This search covers 11 crystals that contain arsenic, and the aim is an effective hole mass of 0.17 mₑ within 0.01 mₑ. Candidates are calculated one by one with WC in Quantum ESPRESSO 7.5. Relaxation of the crystal structures had been done beforehand with PBE. From earlier calculations, the band gaps of the candidates are as follows.

| candidate | band gap (eV) |
|---|---|
| Al2SbAs (Pmc2_1) | 0.775 |
| AlIn2AsP2 (P3m1) | 0.398 |
| BiAsO4 (Cmcm) | 1.829 |
| RuAs2 (Pnnm) | 0.451 |
| Al2SbAs (P-4m2) | 1.029 |
| Al3AsP2 (Imm2) | 1.371 |
| NbAsO4 (Cmcm) | 1.393 |
| AlB2AsP2 (P3m1) | 0.452 |
| MgSiAs2 (Pna2_1) | 1.303 |
| Al4As3P (Amm2) | 1.209 |
| Al3Sb2As (Imm2) | 0.939 |

For crystals that contain arsenic, earlier results point to a link: a larger band gap usually comes with a larger effective hole mass. The search uses this as a guide.

1. For Al4As3P, the first candidate, the effective hole mass comes out as 0.24 mₑ.
2. This is too high, so a crystal with a smaller band gap is next: Al3Sb2As, with 0.939 eV. It gives 0.17 mₑ.

This crystal is the one the search was looking for, found after two runs.